Using MS2 in VASP 6.6.1, we search for the biaxial strain in the (001) plane at which the band gap of MgZnS2 (Cm) lies within 0.02 eV of 3.20 eV. The calculations were done on structures relaxed beforehand with a separate method, r2SCAN. The setting cannot be varied freely here, because results can be obtained at -1.2, 0, +1.2 and +2.4 % and at no other values.

The first run, at 0 %, gives 3.33 eV. We are above the target and do not yet know the direction to move in, so we calculate at +1.2 % as well and get 3.19 eV. The result is within the tolerance of the target, so we stop here, having made two runs. By interpolation between the runs, the exact target of 3.20 eV corresponds to about +1.11 %.